## Finding the strain along [111] under uniaxial stress that gives Si3SnC4 (P-43m) a chosen transverse strain

Using PBE in GPAW, we look for the strain along [111] under uniaxial stress at which Si3SnC4 (P-43m) has a transverse strain of 0.069 %, give or take 0.010 %. Only the settings -1, -0.5, +0.5 and +1 % can be used for runs.

We start at +0.5 % and obtain -0.062 %. The current value is too low. Since a crystal that is stretched in one direction usually shrinks across it, the next setting has to lie on the side that corrects this, which is -1 %. It gives 0.131 %. The linear estimate from the last two runs is about -0.52 %, so the next run is at -0.5 %, the nearest available setting. It gives 0.064 %. This meets the target within the tolerance, and the search is complete after three runs.

For reference, all of the runs are collected here in the order they were carried out.

| strain (%) | transverse strain (%) |
|---|---|
| 0.5 | -0.062 |
| -1 | 0.131 |
| -0.5 | 0.064 |